**Which pressure sets the mean nearest-neighbour distance of CsLaCl4 (R-3m) to a given value**

Calculations with WC in SIESTA were used to find the pressure at which the mean nearest-neighbour distance of CsLaCl4 (R-3m) is 2.87 Å, within 0.01 Å. Only 0, 1.5, 3, 4.5 and 6 GPa can be run, and nothing in between.

First run, at 0 GPa: 2.93 Å.

Current result: too high. Pressure usually brings the atoms closer together, so the correction points one way, and 3 GPa is the next run. It gives 2.87 Å. That is within the tolerance of the target, so the search stops here after two runs.